I wanted to know at which biaxial strain in the (0001) plane the elastic constant C33 of BeCdSeS (P3m1) would come to 165.5 GPa, within 0.7 GPa. This was worked out with PBEsol calculations in Quantum ESPRESSO. For this question, the available settings were -2.25, -1.5, -0.75 and 0 %, and each run used one of these values.

The first run, at −2.25 %, gave 175.3 GPa.

The value from the first run was too high, and that run had been made at one end of the range of settings. This left only settings on one side, and of these −0.75 % was run next, giving 165.5 GPa.

As this was close enough to 165.5 GPa, the search was finished.